### Target volume per atom of NbAs (I4_1md): scan over biaxial strain in the (110) plane

We searched for the biaxial strain in the (110) plane that brought the volume per atom of NbAs (I4_1md) to 16.87 Å³, within 0.06 Å³, using PBEsol calculations in CP2K. Calculations were possible only at -2, -1, 0, +1 and +2 %, so the search was restricted to these settings.

The search began with a run at 0 % and a result of 17.40 Å³. So far the value had been too high. It is established that stretching a crystal usually gives it more volume, so -1 % was chosen for the next run, and it gave 17.12 Å³.

The last two runs, joined by a straight line, pointed to about -1.9 %. The next run was therefore made at -2 %, the nearest available setting, and gave 16.85 Å³. This met the requirement, and no further runs were made.

For reference, the runs described above are given below in the order in which they were performed.

| strain (%) | volume per atom (Å³) |
|---|---|
| 0 | 17.40 |
| -1 | 17.12 |
| -2 | 16.85 |